Calculations with PBE in CP2K are used to determine the biaxial strain in the (11-20) plane at which the band gap of ZnHgS2 (P3m1) equals 0.511 eV, within 0.007 eV. The calculations were performed on structures previously relaxed with PBEsol. It is assumed that runs are possible at -1, 0, +1 and +2 % and at no other settings.

A starting value of 0.328 eV is obtained at +2 %.

The value from the first run, made at a limiting setting, is too low. The search is thus confined to one side, and 0 % is tried next, giving 0.508 eV.

With 0.508 eV at 0 %, the result lies within the tolerance, and the search is ended after two runs.